Question: which of 9 films with (11-20) faces reaches an electron affinity of 5.1 eV, within 0.1 eV? Candidates are taken one by one and calculated with PBE+D3 in VASP. Structural relaxation was done first, with PBE, and the calculations here were run on the resulting structures.

Here are the band gaps of all candidates, taken from earlier calculations.

```
candidate        crystal structure    film  band gap (eV)
Ga2SbAs(11-20)                 R3m   8.5 Å            0.8
LaAgO2(11-20)                 R-3m   5.8 Å            2.1
Al2AsP(11-20)                  R3m   6.0 Å            0.4
AlGa2As3(11-20)               P3m1  10.2 Å            0.8
GaInSbAs(11-20)               P3m1   8.7 Å            0.9
MgCdSe2(11-20)                P3m1   4.3 Å            2.6
Ga2O3(11-20)                   R-3   7.6 Å            2.0
Si3SnC4(11-20)                P3m1   8.1 Å            0.3
CuCl(11-20)               wurtzite   7.7 Å            1.4
```

In previous results for films with (11-20) faces, the electron affinity is mostly smaller when the band gap is larger. That trend guides which candidate to try. For CuCl(11-20), the first candidate, the result is 3.7 eV. Below the target. Next is Al2AsP(11-20), with a band gap of 0.4 eV, which is smaller. The calculation gives 5.1 eV. The result is within the tolerance. This is the crystal we were searching for.